Suppose we need the minimum direct gap of GaP (zinc blende) to be 1.38 eV, within 0.01 eV. We find the strain along [001] under uniaxial stress that achieves this by calculating with PW91 in GPAW 26.7.0 at one setting after another. The available settings are 0, +1.2, +2.4 and +3.6 %. Any answer therefore has to be one of these values.

At 0 %, the starting point, the calculation yields 1.45 eV.

We started at the edge of the range of settings. That result was too high, which left only the settings on one side as candidates. Of these, +1.2 % came next, with a result of 1.38 eV. That is close enough to the target of 1.38 eV, and no further runs were needed. In total the search took two runs.